## Matching a target mean nearest-neighbour distance within crystals that contain sulfur

Target: a mean nearest-neighbour distance of 2.5681 Å, within 0.0200 Å. Candidates: 16 crystals that contain sulfur. I calculate them one by one with PBEsol, in VASP 6.6.1.

Each candidate with its known mean atomic mass:

```
candidate	mean atomic mass (u)
SO2 (P4_12_12)	21.35
TiSn3S8 (R-3m)	55.04
Cd7Se3S4 (R3m)	82.29
Li4S3O (P3m1)	17.49
GaAsS4 (I-4)	45.48
NbCrS4 (Cmmm)	45.52
Zn3Pb3Se5S (P3m1)	103.72
FeCo2NiS6 (R3)	42.48
MgPb2Se2S (Immm)	104.78
WMoS3O (P1)	65.33
Zn6Se5S (P3m1)	68.27
NbS2 (I4_1/amd)	52.34
Hg7SeS6 (Imm2)	119.68
Cu3SbS3 (R3c)	58.37
AlAsS4 (I-4)	38.36
Ag4SnSe2S2 (P-42_1m)	85.81
```

Among crystals that contain sulfur, a higher mean atomic mass has mostly gone with a larger mean nearest-neighbour distance in earlier results. This guides my choice.

First candidate: FeCo2NiS6. Result: 2.1831 Å. Too low a result was obtained, and the next candidate, Cd7Se3S4, was picked for its higher mean atomic mass of 82.29 u. Its result is 2.5547 Å. That matches 2.5681 Å, so the search ends here.